This entry records a search for the strain along [010] under uniaxial stress at which SrSnO3 (Imma) attains a minimum direct gap of 3.27 eV to within 0.01 eV, using mTASK in VASP 6.6.1. Before these calculations, each structure was relaxed with HSE06. For this question the available runs cover 0, +1.2, +2.4 and +3.6 % only.

A first calculation at 0 % returns 3.41 eV.

Too high at the extreme setting, so the next run moves inward. At +2.4 % the result is 3.26 eV.

This meets the target of 3.27 eV within the tolerance, and the search is complete.

Between the runs, the value should pass through exactly 3.27 eV at about +2.24 %.